The aim was to find the pressure at which the density of Co3Ru2Si10 (R-3m) reached 5.64 g/cm³, within 0.01 g/cm³. This was done with r2SCAN calculations in VASP. The calculations were restricted to the settings 0, 2.5, 5, 7.5 and 10 GPa, and no other values were accessible.

A first run was made at 0 GPa and gave 5.44 g/cm³. The value so far was too low. Since pressure raises the density, the next run used 5 GPa, which gave 5.58 g/cm³.

A straight line through the last two runs reached the target at about 7.1 GPa. The nearest available setting was 7.5 GPa, which gave 5.64 g/cm³. That value was close enough to 5.64 g/cm³, and no further runs were made. In total the search took three runs.